The aim is to find the biaxial strain in the (001) plane at which TiMo (Cmmm) has a mean nearest-neighbour distance of 2.6785 Å, to within 0.0020 Å. Each run uses PBE in Quantum ESPRESSO. Runs can be performed at -1.5, -0.75, 0, +0.75 and +1.5 % and at no other settings.

The first run, at 0 %, gives 2.6742 Å.

The value is below the target, but the direction of change is not yet known. At −0.75 %, a second run gives 2.6825 Å. The target of 2.6785 Å falls between the results of the neighbouring settings −0.75 % and 0 %. Both results lie outside the tolerance, so no setting is found. Of the two, −0.75 % comes closest, with 2.6825 Å. Interpolating linearly gives about −0.39 %.